Choosing the shear strain between [0001] and [11-20] to tune the mean nearest-neighbour distance of MoN (P6_3/mmc)

At which shear strain between [0001] and [11-20] does the mean nearest-neighbour distance of MoN (P6_3/mmc) reach 2.1452 Å, within 0.0020 Å? Calculations with PBEsol in the unnamed code answer this. No setting other than 0, +1.5, +3 and +4.5 % can be run.

The first run, at +1.5 %, gives 2.1322 Å. The value is too low. With only one point, the direction is unclear, so we try +4.5 %, which gives 2.1057 Å. From a straight line through the last two runs, the estimate is 0.0 %. The run at 0 %, nearest to it, gives 2.1461 Å. That meets the target: 0 % gives 2.1461 Å, after three runs.